We want to find, among 10 crystals that contain nitrogen, one with a minimum direct gap of 0.4 eV, give or take 0.1 eV. I calculate the minimum direct gap with mTASK in VASP for one candidate after the other. The crystal structures were relaxed beforehand with a different method, r2SCAN.

For every candidate the mean atomic mass is already available, as shown in the following table.

```json
[
  {"candidate": "Sc2GaIn2N5 (R3m)", "mean atomic mass (u)": 45.93},
  {"candidate": "SiCN2 (Pmn2_1)", "mean atomic mass (u)": 17.03},
  {"candidate": "Al3InN4 (Pmm2)", "mean atomic mass (u)": 31.47},
  {"candidate": "InN (wurtzite)", "mean atomic mass (u)": 64.41},
  {"candidate": "YScIn2N4 (Cm)", "mean atomic mass (u)": 52.44},
  {"candidate": "CuBC4N4 (P-43m)", "mean atomic mass (u)": 17.84},
  {"candidate": "ScAl2CNO (R-3m)", "mean atomic mass (u)": 23.49},
  {"candidate": "Mg2HgC3N6 (C2/m)", "mean atomic mass (u)": 30.77},
  {"candidate": "AlN (P4_2/mnm)", "mean atomic mass (u)": 20.49},
  {"candidate": "HgSn2C3N6 (C2/m)", "mean atomic mass (u)": 46.51}
]
```

The choice was guided by earlier results for crystals that contain nitrogen, where those with a higher mean atomic mass mostly had a smaller minimum direct gap. Starting with AlN, the result was 5.8 eV. That is too high, so the next candidate has a higher mean atomic mass: InN, with 64.41 u. It gave 0.4 eV. That matches the target of 0.4 eV within the tolerance, so this is the crystal I was looking for. It took two runs to find it.